**Finding a target band gap among crystals of three elements**

We search 13 crystals of three elements for a band gap of 2.980 eV, within 0.100 eV. The calculations use MS2 in GPAW. One candidate is done at a time. Before these calculations, the structures were relaxed with HSE06. The mean atomic mass is known for all of them. It is listed below.

```
candidate                  mean atomic mass (u)
NaAlTe2 (I-42d)                           76.29
RhSbSe (P2_13)                           101.21
TiSnO4 (I-4m2)                            38.43
BaZrO3 (cubic perovskite)                 55.31
KGaO2 (R-3m)                              35.20
Sc2Sn2O7 (C2/m)                           39.94
KTaO3 (Cmmm)                              53.61
LaNbS4 (C2/c)                             60.01
TiGeO4 (I-4m2)                            30.75
AlAgSe2 (I-42d)                           73.20
GeSnSe4 (I-4)                             84.54
CdGeP2 (I-42d)                            61.75
ZrSn3O8 (I-42m)                           47.95
```

In crystals of three elements, the band gap is mostly smaller where the mean atomic mass is higher. Earlier results show this, and we use it to choose.

Start with LaNbS4. Result: 0.750 eV. The result is below the target. So the next pick is TiGeO4, with a lower mean atomic mass of 30.75 u. It gives 2.947 eV. That is close enough to 2.980 eV. This crystal is the answer.